# A target band gap among crystals that contain oxygen

Which of the 13 crystals that contain oxygen has a band gap of 3.202 eV, within 0.200 eV, is found by calculating candidates in turn with r2SCAN+D3(BJ) in VASP 6.6.1. The structures used here are those relaxed with PBEsol.

The mean atomic mass is already known for each candidate and is listed below.

<table>
<tr><th>candidate</th><th>mean atomic mass (u)</th></tr>
<tr><td>Li4SnO4 (Cmcm)</td><td>23.39</td></tr>
<tr><td>InCuO (Cmme)</td><td>64.79</td></tr>
<tr><td>AlHgO2 (R-3m)</td><td>64.89</td></tr>
<tr><td>SiGeO4 (Pmn2_1)</td><td>27.45</td></tr>
<tr><td>MgZnO2 (Pmn2_1)</td><td>30.42</td></tr>
<tr><td>CdSnO3 (R32)</td><td>55.82</td></tr>
<tr><td>Ge2SbPO (Cm)</td><td>62.80</td></tr>
<tr><td>SiO2 (P3_121)</td><td>20.03</td></tr>
<tr><td>GeO2 (P3_221)</td><td>34.88</td></tr>
<tr><td>BaSnO3 (cubic perovskite)</td><td>60.81</td></tr>
<tr><td>InCuO2 (P6_3/mmc)</td><td>52.59</td></tr>
<tr><td>InCuH2O2 (C2)</td><td>35.40</td></tr>
<tr><td>InSnIO3 (Pmmm)</td><td>68.07</td></tr>
</table>

Among crystals that contain oxygen, a higher mean atomic mass has mostly gone with a smaller band gap in earlier results. The search uses this as a guide.

The search begins with SiO2, which gives 6.463 eV.

To lower the result, InCuO2 is taken next, with a higher mean atomic mass of 52.59 u. It gives 0.674 eV.

From the last two results, a straight line places the target near a mean atomic mass of 38.37 u. Nearest among those left: InCuH2O2 (35.40 u). Result: 0.000 eV.

InCuH2O2 breaks the rule of thumb: its result is further from the target. Other factors than the mean atomic mass matter here. The search continues. Since the value is below the target, we move to a lower mean atomic mass and take Li4SnO4, whose mean atomic mass is 23.39 u. The result is 3.325 eV.

The tolerance is met, and the search ends with this crystal.